Biaxial strain in the (001) plane required for a specified volume per atom in Ti5SnN6 (C2/m)

Objective: find the biaxial strain in the (001) plane at which the volume per atom of Ti5SnN6 (C2/m) reaches 10.477 Å³, within 0.030 Å³. Method: PET-MAD-S 1.6 calculations in UPET. The set of permitted settings is 0, +1.5, +3 and +4.5 %. Runs outside this set are not possible.

Run 1 at +4.5 %: 10.706 Å³. Value so far: too high. Known behaviour: stretching a crystal usually gives it more volume. Next setting: +1.5 %, result 10.286 Å³. Drawing a straight line through the last two points puts the target near +2.9 %. The run at +3 %, the closest available setting, gives 10.494 Å³. This is within tolerance of the target, and the search ends.